Notes on strain along [111] under uniaxial stress and the target isotopically pure lattice thermal conductivity at 300 K of SrS (rock salt)

Question: at which strain along [111] under uniaxial stress does the isotopically pure lattice thermal conductivity at 300 K of SrS (rock salt) reach 13.77 W/(m K), within 0.09 W/(m K)? Calculations with PET-MAD-S 1.6+D3(BJ) in UPET 0.3.1 are used to find out. We can set up runs at -1.2, 0, +1.2 and +2.4 % and at no other setting.

At 0 % the result is 14.42 W/(m K). With the value above target, the next run goes to +2.4 % to see the trend. It gives 12.71 W/(m K). A straight line through the last two runs reaches the target at about +0.9 %. The nearest available setting is +1.2 %, which gives 13.78 W/(m K). Target reached, and the search ends after three runs.